At which strain along [0001] under uniaxial stress does the volume per atom of ZrTi2N3 (P-3m1) come to 10.39 Å³, within 0.01 Å³? We answer this with PBE calculations in VASP. Runs are available at -1.5, -0.75, 0, +0.75 and +1.5 % and at no other setting.

We start at -0.75 % and obtain 10.42 Å³.

The value so far is too high. Since stretching a crystal usually gives it more volume, the search moves to -1.5 %, which gives 10.39 Å³.

The result lies within the tolerance, which ends the search after two runs.